### Which of the crystals of three elements has the wanted Young's modulus

The task is to pick from 12 crystals of three elements one whose Young's modulus is 186.12 GPa, to within 9.00 GPa. I run PET-OMat-S calculations in UPET for one candidate after another. Here is the volume per atom of each candidate as known from earlier calculations.

```
candidate  structure  volume per atom (Å³)
Ti6Sn2B        P-62m                 17.01
Si3PbC4         P3m1                 12.33
VWC2            P3m1                 12.23
ZrCoGe2       Pmc2_1                 16.45
ZnNiPt2         C2/m                 14.07
Ni2IrSi6       P-3m1                 14.12
LaAgSb2       P4/nmm                 26.82
LiNiP           Pnma                 12.43
Al4AuPt         Cccm                 17.10
TiNb3N4        P-6m2                 10.81
VMnP2          P-3m1                 12.77
Sn3Se2S         C2/m                 26.83
```

In earlier results for crystals of three elements, the Young's modulus is mostly lower when the volume per atom is larger. This tells me which candidate to try.

1. First I calculate Ti6Sn2B: 168.58 GPa.
2. The value is too low, so the next candidate is ZrCoGe2, with a smaller volume per atom of 16.45 Å³. It yields 111.90 GPa.
3. This is against the rule of thumb: ZrCoGe2 lies further from the target. Other factors besides the volume per atom matter, so I keep searching. To bring the value up I need a smaller volume per atom, so I calculate VMnP2 (12.77 Å³) and find 228.88 GPa.
4. A linear estimate from the last two results gives a volume per atom of about 14.12 Å³. The closest remaining candidate is Ni2IrSi6 (14.12 Å³), which yields 93.67 GPa.
5. To bring the value up I need a smaller volume per atom, so I calculate ZnNiPt2 (14.07 Å³) and find 182.47 GPa.

This crystal meets the requirement, and the search ends.